We seek, among 9 crystals of space group I-4, a crystal with a band gap of 3.52 eV. A deviation of 0.10 eV is accepted. Each candidate is calculated separately with PBE, using VASP 6.6.1.

Each candidate's mean nearest-neighbour distance is available from earlier calculations. These values appear in the table that follows.

```
candidate   mean nearest-neighbour distance (Å)
Li2CdSiTe4                               2.6475
AlGaHg2S4                                2.4400
Mg4NbAlO8                                1.8631
Zr2HfTiO8                                1.9840
Sc2CdTe4                                 2.8189
Sc2CdO4                                  2.0287
Cu2ZnSnSe4                               2.4680
MgZnCd2Te4                               2.7479
Zr2HfNbO8                                2.0318
```

We draw on earlier results for crystals of space group I-4. In these, a larger mean nearest-neighbour distance usually comes with a smaller band gap. The search is guided accordingly. First, Cu2ZnSnSe4 is calculated. Its band gap is 0.00 eV. This is too low. The next candidate should have a smaller mean nearest-neighbour distance. We take Mg4NbAlO8, with a mean nearest-neighbour distance of 1.8631 Å. It gives 3.55 eV. The result matches the target of 3.52 eV. This crystal is the one sought.